Calculations with PBEsol in the unnamed plane-wave code are used to determine the share of Pb replaced by Sn at which the density of PbS (rock salt) equals 7.7 g/cm³, within a tolerance of 0.1 g/cm³. Runs are available at 0, 25, 50, 75 and 100 % and at no other settings.

The run at 50 % serves as a starting point and gives 6.5 g/cm³. This lies below the target. A second run at 0 % is needed to establish the direction, and it gives 7.7 g/cm³. The result falls within the tolerance, and the search stops after two runs.